This section searches 12 crystals that contain phosphorus for one whose effective electron mass is 0.61 mₑ, within 0.02 mₑ. Each candidate is calculated in turn with r2SCAN+rVV10 in VASP.

The following table lists the band gap of each candidate, taken from earlier calculations.

| candidate | structure | band gap (eV) |
|---|---|---|
| B2PN | P-4m2 | 0.66 |
| B4P3N | Imm2 | 0.49 |
| SiPS3 | Pc | 1.86 |
| HfPI | P3m1 | 1.97 |
| NiPSe3 | R-3 | 1.23 |
| GaBP2 | P-6m2 | 0.73 |
| PbPTe3 | R-3 | 1.12 |
| SnPS3 | Pc | 2.14 |
| Mg2AsPSe6 | R3 | 1.92 |
| AlSbP2 | Cm | 0.57 |
| B3PN2 | Cmcm | 1.08 |
| Ga2In2AsP3 | Pm | 0.67 |

For crystals that contain phosphorus, earlier results indicate that the band gap and the effective electron mass tend to rise together: a larger band gap mostly means a larger effective electron mass. The choice of candidates follows this. The first result is that of SnPS3: 0.71 mₑ. The result is too high. Turning to a smaller band gap, the next candidate is Mg2AsPSe6 (1.92 eV), which gives 0.60 mₑ. This is the crystal sought, since its result meets the target of 0.61 mₑ.